The task is to find, among 12 crystals that contain tin, a crystal with a mean nearest-neighbour distance of 1.913 Å give or take 0.030 Å. We work through the candidates one by one, using MACE-MPA-0 in MACE. The following table gives the known mean atomic mass for every candidate.

```
candidate	structure	mean atomic mass (u)
Ag2Pd7Sn3	P3m1	109.7
Ba2Sr2Zr2SnPbO12	P-4m2	57.5
TiSnO3	cubic perovskite	42.9
InAuSn2	P-6m2	137.3
Co2NiSn	Heusler	73.8
Ni4CuPdSn2	R-3m	80.3
Si5Sn2Pb	Cmm2	73.1
CdSnO3	R-3	55.8
BaSnS2	P2_1/c	80.0
Fe3Mo3Sn2	P-6m2	86.6
Si7SnC8	F-43m	25.7
SnSeO	Cm	71.2
```

Among crystals that contain tin, a higher mean atomic mass usually goes with a larger mean nearest-neighbour distance, according to earlier results. This helps us decide which candidate to try next.

Our first calculation is for Si5Sn2Pb, with a result of 2.496 Å.

The value lies above the target, so we turn to Si7SnC8, whose mean atomic mass of 25.7 u is lower. It comes out at 1.914 Å.

This crystal matches the target of 1.913 Å, so the search ends after two runs.